Which of the crystals that contain ruthenium has the wanted density of states near the Fermi level

Our goal is a density of states near the Fermi level of 0.369 states/eV per atom, within 0.030 states/eV per atom, among 10 crystals that contain ruthenium. We run PBE in GPAW on one candidate at a time. From earlier calculations we already know the mean nearest-neighbour distance of every candidate. The values are collected here:

| candidate | mean nearest-neighbour distance (Å) |
|---|---|
| MgRuSb2 (R3m) | 2.68 |
| RuSi2 (P6/mmm) | 2.51 |
| ZrNiRuSi2 (I-4m2) | 2.46 |
| TiRu (CsCl type) | 2.67 |
| PdRu (P4/mmm) | 2.71 |
| Ni2Pt2RuSi4 (P3m1) | 2.37 |
| RuRe (R-3m) | 2.73 |
| BaCuRuAs2 (I-4m2) | 2.66 |
| NiRuSiGe (P2_1/m) | 2.38 |
| Al2CuRu (P4/mmm) | 2.59 |

Among crystals that contain ruthenium, a larger mean nearest-neighbour distance mostly goes with a higher density of states near the Fermi level, according to earlier results. That helps us decide which candidate to try.

First we calculate ZrNiRuSi2 and get 0.494 states/eV per atom.

To bring the result down, we choose NiRuSiGe, whose mean nearest-neighbour distance of 2.38 Å is smaller. Its result is 0.376 states/eV per atom.

That matches the target within the tolerance, and the search ends with this crystal.